The aim is to find the biaxial strain in the (001) plane at which the strain normal to the plane of VCr3B3C (Amm2) reaches −0.53 %, within 0.10 %. This is determined by calculations with MACE-MPA-0 in MACE 0.3.16. The admissible settings for a run are limited to -1.6, -0.8, +0.8 and +1.6 %.

The initial run is made at −1.6 % and gives 1.09 %.
At this stage the result was too high. It is known that a crystal that is stretched in a plane usually gets thinner across it. Accordingly, the search moved to −0.8 %, where the calculated value was 0.53 %.
A linear estimate from the last two runs places the target near +0.71 %. The closest available setting is +0.8 %, which gives −0.49 %.
As this is within the tolerance of the target value, no further runs were made. The search required three runs.

The table below lists each run in the sequence in which it was performed.

```
strain (%),normal strain (%)
-1.6,1.09
-0.8,0.53
0.8,-0.49
```